Which pressure gives PtSn4Te10 (P-3m1) a change in volume per atom of -10.8 %, within 0.4 %, is the question here, and calculations with rev-vdW-DF2 in VASP settle it. We restrict the runs to 2, 4, 6 and 8 GPa, and no intermediate settings are computed.

At 6 GPa, the first calculation yields -8.8 %. The value lies above the target. One run alone does not reveal the direction, so we try 8 GPa next and obtain -10.9 %.

This meets the target of -10.8 % within the tolerance, so no further runs are needed. Interpolating between the runs, we expect exactly -10.8 % at about 7.90 GPa.